Screening crystals that contain tellurium for a set density

We search 12 crystals that contain tellurium for a density of 5.30 g/cm³, allowing 0.10 g/cm³ either way. One candidate at a time, the density is calculated with PBE+D3(BJ) in CP2K.

The table below lists the mean atomic mass of each candidate, which is already known.

| candidate | structure | mean atomic mass (u) |
|---|---|---|
| Bi2TeO2 | I4/mmm | 115.51 |
| Hg4Te2SeS | Pm | 146.07 |
| BaSrMgTeO6 | F-43m | 47.28 |
| CdCu2SnTe4 | I-42m | 108.58 |
| Zn3Te2Se | P3m1 | 88.39 |
| CuTe | rock salt | 95.57 |
| Bi4Sb4Te3Se3S6 | Pm | 106.75 |
| LiIn2CuTe4 | I-4 | 101.32 |
| MgZn5Te3Se3 | P3m1 | 80.91 |
| InTe | P6_3/mmc | 121.21 |
| Cd2TeS | P3m1 | 96.12 |
| MgTe | zinc blende | 75.95 |

When choosing among crystals that contain tellurium, it helps that a higher mean atomic mass has mostly gone with a higher density in earlier results for such crystals. We let this guide the search.

Starting with MgTe, we find a density of 3.74 g/cm³. We are too low, which points to a crystal with a higher mean atomic mass. With 101.32 u, LiIn2CuTe4 fits, and it gives 5.41 g/cm³. Joining the last two results with a straight line points to a mean atomic mass of about 99.65 u. Among the remaining crystals, Cd2TeS is closest with 96.12 u. It yields 5.35 g/cm³. So this crystal is the one we were searching for, and we can stop here.